For LuAu (CsCl type), the biaxial strain in the (001) plane giving a Fermi velocity of 7.630 ×10⁵ m/s within 0.010 ×10⁵ m/s is located with r2SCAN calculations in VASP. Calculations can be carried out only at 0, +1, +2 and +3 %.

Starting at 0 %, the result is 7.843 ×10⁵ m/s. A result above the target was obtained at the very first setting, which lay at one end of the range. Only one direction was therefore left open, and +1 % was run next, giving 7.738 ×10⁵ m/s. A straight line through the last two runs reaches the target at about +2.0 %. The nearest available setting is +2 %, which gives 7.630 ×10⁵ m/s. Since the target is reached within the tolerance, the search is complete.